**Determination of the pressure at which K3Sb (Fm-3m) attains a target volume per atom**

The pressure at which the volume per atom of K3Sb (Fm-3m) reaches 33.61 Å³, within 0.10 Å³, was sought by calculations at the PBEsol level with GPAW 26.7.0. Calculations can be performed only at the following settings: 0, 0.5, 1 and 1.5 GPa.

Initially, 0 GPa was used, and 36.65 Å³ was obtained.

A value that is too high has been obtained up to this point. Since pressure lowers the volume per atom, the setting 0.5 GPa is selected next, and the result is 35.50 Å³.

A straight line through the last two runs reaches the target at about 1.32 GPa. The nearest available setting, 1.5 GPa, was used next and gave 33.67 Å³.

The target of 33.61 Å³ is thus met within the tolerance, and the search is ended after three runs.

In the table below, each run described above is given in the order of execution.

| pressure (GPa) | volume per atom (Å³) |
|---|---|
| 0 | 36.65 |
| 0.5 | 35.50 |
| 1.5 | 33.67 |